Using PBEsol in SIESTA 5.4.2, candidates among 8 crystals that contain yttrium are calculated one by one until one has an effective hole mass within 0.07 mₑ of 1.62 mₑ. All structures come from an earlier relaxation with LDA, a different method.

From earlier calculations, the candidates have the band gaps shown in the table.

```
candidate          band gap (eV)
YScTa2O8 (P2)              4.012
LaLu2YO6 (P-3m1)           3.166
LaYAl2O6 (P-3m1)           3.561
Y2ScInN4 (R-3m)            0.698
Y6ScInN8 (C2/m)            0.382
LaYSc2O6 (Cm)              3.178
YTaSi2O8 (I-4m2)           3.440
LaY2ScSi4O14 (C2)          4.688
```

Among crystals that contain yttrium, a larger band gap has mostly gone with a larger effective hole mass in earlier results, so the search uses this as a guide. The search begins with Y6ScInN8, which gives 0.49 mₑ. The result lies below the target, so LaLu2YO6, whose band gap is larger at 3.166 eV, is tried. It gives 1.17 mₑ. That is too low, so a crystal with a larger band gap comes next: LaYAl2O6, with a band gap of 3.561 eV. It gives 1.62 mₑ. Here the crystal meets the target of 1.62 mₑ, and no further candidates need checking.